One candidate at a time, PET-OMat-S calculations in UPET give the Young's modulus of 11 crystals that contain gold, until one reaches 70.10 GPa within 4.00 GPa.

The volume per atom of each candidate is known from earlier calculations:

```
candidate,structure,volume per atom (Å³)
Ag2AuPd,P-6m2,17.151
Fe2Co3Au3,P4mm,13.964
Al4NiAu,Cccm,15.794
Li4CuAuSb2,R3m,16.966
InAu2Pd,Pmmm,17.981
AgAu7,Fm-3m,17.919
NaAuCl2,P4/mmm,22.333
GaAuRe2,P4/mmm,15.309
Mg6CuAu,P4/mmm,19.059
In3Au7,C2,19.428
BaTaAl4Au4,P4mm,20.248
```

Earlier results for crystals that contain gold show that those with a larger volume per atom mostly have a lower Young's modulus, which guides the choice.

NaAuCl2 comes first and gives 13.60 GPa. Too low, so we move to a smaller volume per atom: BaTaAl4Au4, with 20.248 Å³, gives 27.08 GPa. This is too low, so a crystal with a smaller volume per atom is next: Mg6CuAu, at 19.059 Å³. It gives 37.67 GPa. A straight line through the last two results puts the target at a volume per atom of about 15.418 Å³. Of those left, GaAuRe2 comes nearest (15.309 Å³) and gives 223.38 GPa. Linear estimation from the last two results suggests a volume per atom near 18.404 Å³. Among the remaining crystals, InAu2Pd with 17.981 Å³ is closest and gives 72.14 GPa. The result meets the target of 70.10 GPa within tolerance, and the search ends with this crystal after five runs.